# Adjusting share of As replaced by P to reach a chosen band gap in B2SbAs (P-4m2)

Here the share of As replaced by P is varied until the calculated band gap of B2SbAs (P-4m2) lies within 0.001 eV of 0.673 eV. All runs use PBEsol in VASP 6.6.1. No runs can be made between the listed settings, which are 0, 25, 50, 75 and 100 %.

Starting at 25 %, the workflow obtains 0.676 eV. The value lies above the target. Since one run alone does not reveal the direction, a second run is made at 75 %, which gives 0.561 eV. The target lies between the results at 25 % and 75 %, so the next run is at 50 %, between the two. It gives 0.673 eV. This meets the target within the allowed tolerance, and the search ends with three runs in total.